Dependence of the density of BaPbSO2 (P4/mmm) on pressure

This section determines the pressure at which the density of BaPbSO2 (P4/mmm) equals 6.85 g/cm³ to within 0.02 g/cm³, using PET-OMat-S calculations in UPET 0.3.1. Within the present scheme, calculations are possible exclusively at 0, 1.5, 3 and 4.5 GPa.

The search begins at 0 GPa, where the value is 6.57 g/cm³. The current value is too low. It is known that pressure raises the density. The search therefore moves to 1.5 GPa, which yields 6.71 g/cm³. The straight line through the two most recent results meets the target at roughly 3.0 GPa. At 3 GPa, the nearest setting that can be used, the calculation gives 6.84 g/cm³. The target, 6.85 g/cm³, is thus reached within the tolerance after three runs.